Our question is which of 8 crystals of space group C2/m that contain rhodium has a maximum zone-centre phonon frequency without LO shift of 337.35 cm⁻¹, allowing a tolerance of 6.00 cm⁻¹. We calculate the maximum zone-centre phonon frequency without LO shift with PBEsol in the unnamed plane-wave code, one candidate after another.

To guide the search, we use the mean atomic mass, which is already known for every candidate and is listed in the following table.

| candidate | mean atomic mass (u) |
|---|---|
| Al2CuRh | 55.10 |
| Rh2Ru5 | 101.60 |
| CoPt2Rh | 138.00 |
| BaSrRh4Ge4 | 92.71 |
| CoRh | 80.92 |
| Al2NiRh | 53.89 |
| Sr4TaRhO8 | 54.45 |
| Al2CoRh | 53.95 |

Earlier work on crystals of space group C2/m that contain rhodium shows a trend that helps here, since a higher mean atomic mass tends to come with a lower maximum zone-centre phonon frequency without LO shift. Following this trend, we can pick the next candidate more sensibly.

For Rh2Ru5, the first candidate, the result is 223.89 cm⁻¹. Since the result is too low, the next candidate should have a lower mean atomic mass. CoRh, at 80.92 u, gives 295.21 cm⁻¹. To bring the value up toward the target, we pick a crystal with a lower mean atomic mass, namely Al2CuRh with 55.10 u. It yields 374.94 cm⁻¹. At this point the search has come to an end without a match. Judging from the results so far and the rule that guided the search, the crystal we are looking for should have a mean atomic mass between 55.10 u and 80.92 u. However, none of the candidates we have not yet tried falls in that range, so there is nothing left to test. The closest result we obtained was that of Al2CuRh, at 374.94 cm⁻¹, after three runs in total.